The aim was to find the biaxial strain in the (001) plane at which the minimum optical phonon frequency of TiS3 (P2_1/m) reached 80.0 cm⁻¹, within 0.7 cm⁻¹. Each run was an r2SCAN+rVV10 calculation in VASP. No runs were possible at settings other than -1.5, -1, -0.5 and 0 %.

A first run was made at 0 %, giving 84.6 cm⁻¹. Because the first run had already used an extreme setting and its value was too high, the search could only move in one direction. The next run used -1 %, which gave 78.4 cm⁻¹. With the target between the values at -1 % and 0 %, the next setting was -0.5 %, which gave 82.0 cm⁻¹. The search closed with no setting inside the tolerance. The results for -1 % and -0.5 %, two neighbouring settings, lay on either side of 80.0 cm⁻¹. Of these, -1 % was closer, giving 78.4 cm⁻¹. A linear estimate put the target at roughly -0.78 %.